Which of 10 crystals with the rock-salt structure has a lattice parameter a of 5.696 Å, within 0.060 Å, was determined by calculating the lattice parameter a of the candidates one by one with PBEsol+D3(BJ) in VASP.

The mean atomic mass of each candidate, which is already known, is listed in the following table.

```
candidate	mean atomic mass (u)
LaS	85.48
NaCl	29.22
LuS	103.52
BeO	12.51
MgS	28.18
InSe	96.90
MgSe	51.64
MgTe	75.95
MgO	20.15
CaO	28.04
```

Candidates were selected with the help of earlier results for crystals with the rock-salt structure, which show that a higher mean atomic mass mostly coincides with a larger lattice parameter a.

1. The search was started with MgO, giving 4.171 Å.
2. As the value was too low, InSe was taken next because of its higher mean atomic mass of 96.90 u. A value of 5.737 Å was obtained.

This crystal is therefore the one that was sought, and the search was ended.